How the pressure controls the mean nearest-neighbour distance of HfTi6C7 (R-3m)

Our question concerns HfTi6C7 (R-3m): what pressure brings its mean nearest-neighbour distance to 2.163 Å, give or take 0.002 Å? To find out, we run PBE calculations in VASP. For this task, the runs have been set up at 0, 4, 8 and 12 GPa and at no other settings.

As a starting point we take 0 GPa, and the result is 2.186 Å. Our current result is too high, and we know that pressure usually brings the atoms closer together. This tells us which side of the range to search, and the next run, with 4 GPa, gives 2.175 Å. A linear estimate from the last two runs puts the target at roughly 8.4 GPa. The nearest setting available is 8 GPa, which gives 2.164 Å. The result is within the accepted tolerance, so we can stop.

For reference, all of these runs are collected in the following table in the order they were made.

| pressure (GPa) | mean nearest-neighbour distance (Å) |
|---|---|
| 0 | 2.186 |
| 4 | 2.175 |
| 8 | 2.164 |